A target Debye temperature among crystals that contain germanium

The search covers 14 crystals that contain germanium. For each candidate, MACE 0.3.16 calculates the Debye temperature with MACE-MPA-0. The target is 298 K, with a tolerance of 20 K. Earlier calculations provide the starting data. The table lists the volume per atom for each candidate.

```
candidate            volume per atom (Å³)
Mg2SiGeO6 (C2/m)                     8.93
Sc2SiGeO7 (Cm)                      12.35
HfSi2GeO8 (Immm)                     9.55
NiPd3Pt2Ge3 (Pm)                    15.02
Si5Ge2SnC4 (R3)                     14.64
Ru5Si3Ge2 (P2/m)                    13.11
MnGeO3 (R3c)                        10.58
ZrHfGe2O8 (I-4m2)                   12.04
Si2GeSnO8 (Cmm2)                     9.52
Ti2GeSnO8 (Cmm2)                    10.89
HfCo6Si2Ge4 (P-6m2)                 12.90
Ti3Ir3Si2Ge (P-62m)                 14.92
TiWSi2Ge2 (C2)                      14.59
WSiGe (Fmm2)                        14.37
```

For crystals that contain germanium, earlier results show a trend. Where the volume per atom is larger, the Debye temperature is mostly lower. The choice of candidates follows this trend.

The search begins with Ti2GeSnO8, which gives a Debye temperature of 651 K. The result lies above the target. The search moves to a larger volume per atom. The next candidate is NiPd3Pt2Ge3, with 15.02 Å³. It yields 241 K. A linear estimate from the last two results points to a volume per atom of about 14.45 Å³. The closest remaining candidate is WSiGe, with 14.37 Å³. Its result is 513 K. The target is lower than this result. The next choice is Si5Ge2SnC4, whose volume per atom is larger, at 14.64 Å³. It gives 464 K. The value is too high. Ti3Ir3Si2Ge is calculated next, because its volume per atom of 14.92 Å³ is larger. The result is 360 K. No crystal meeting the target of 298 K was found. The search rule and the computed results narrow the volume per atom to the range from 14.92 Å³ to 15.02 Å³. None of the candidates not yet computed lies within that range. The closest computed value was 241 K, for NiPd3Pt2Ge3.